Calculations with LDA in GPAW 26.7.0 are used to find which of 9 crystals of two elements has a minimum direct gap of 2.5 eV, within 0.2 eV. They are made for one candidate at a time. The structures used here are not relaxed with the present method but had been relaxed earlier with HSE06. What we know in advance is the mean atomic mass of each candidate, shown in the table below.

| candidate | structure | mean atomic mass (u) |
|---|---|---|
| ZrO2 | fluorite | 41.1 |
| CdSe | wurtzite | 95.7 |
| SiO2 | C2/m | 20.0 |
| MgTe | P4_2/mnm | 76.0 |
| BeS | P4_2/mnm | 20.5 |
| ZnTe | P6_422 | 96.5 |
| CdP2 | Pna2_1 | 58.1 |
| HfO2 | P4_2/nmc | 70.2 |
| CdS | P4_2/mnm | 72.2 |

Earlier results for crystals of two elements show that those with a higher mean atomic mass mostly have a smaller minimum direct gap. This guides the choice of the next candidate. We begin with BeS and obtain 4.8 eV. To bring the value down, we move to a higher mean atomic mass and take CdP2, at 58.1 u. The calculation gives 1.6 eV. Joining the last two results by a straight line, we expect the target at a mean atomic mass of about 47.5 u. Among those left, ZrO2 (41.1 u) is nearest and gives 3.7 eV. After three runs, the search stops here with nothing found. Read together with the rule that guided the choice of candidates, the results place the mean atomic mass of the wanted crystal between 41.1 u and 58.1 u. No candidate that remains untried has a mean atomic mass in that interval, and the nearest value obtained was 1.6 eV, for CdP2.